The search covers 13 crystals that contain cadmium, with the goal of a band gap of 1.114 eV within 0.200 eV. One candidate at a time is calculated with PBE0, run in VASP 6.6.1. The crystal structures used here had been relaxed beforehand with PBEsol.

For all candidates, the mean atomic mass is known in advance, as shown below.

| candidate | structure | mean atomic mass (u) |
|---|---|---|
| Cd4TeSe2S | P3m1 | 95.9 |
| HgCdTe2 | R3m | 142.1 |
| ZnCdTeSe | Pmm2 | 96.1 |
| Ba2CdAs2 | Cmc2_1 | 107.4 |
| Mg3Cd3As4 | P-42m | 71.0 |
| ZnCdSe2 | P-4m2 | 83.9 |
| ZnCdHg2S4 | Amm2 | 88.4 |
| HfCdO3 | Pnma | 67.8 |
| Zn2CdTeSe2 | P3m1 | 88.1 |
| CdO | wurtzite | 64.2 |
| Li6CdCl8 | Fm-3m | 29.2 |
| CdPb3S4 | R-3m | 107.8 |
| In2CdSe4 | I-4 | 94.0 |

Among crystals that contain cadmium, a higher mean atomic mass has mostly gone together with a smaller band gap in earlier results, and the search uses this as a guide.

We begin with Zn2CdTeSe2, for which the calculation gives 2.238 eV. The result lies above the target, so the next choice is Ba2CdAs2, with a higher mean atomic mass of 107.4 u. This gives 1.742 eV. A straight line through the last two results puts the target at a mean atomic mass of about 131.8 u. Of the candidates left, HgCdTe2 (142.1 u) comes nearest, and it gave 0.958 eV. This crystal is therefore the one that was looked for, and the search ends here.